# Finding the strain along [010] under uniaxial stress that gives MgSnO2 (Imma) the wanted volume per atom

The aim is to locate the strain along [010] under uniaxial stress for which MgSnO2 (Imma) has a volume per atom of 16.456 Å³, accurate to 0.005 Å³, and VASP calculations at the PBE+D3(BJ) level serve this purpose. It should be kept in mind that the available settings are limited to 0, +0.5, +1 and +1.5 %.

Starting at 0 %, one obtains 16.353 Å³. The result so far was too low, and since stretching a crystal usually gives it more volume, the next run used +0.5 %, which gave 16.387 Å³.

A linear estimate based on the two latest runs gives roughly +1.51 %, and the calculation at the closest available setting, +1.5 %, returns 16.459 Å³. The run at +1.5 %, giving 16.459 Å³, satisfies the target, and the search ends after three runs.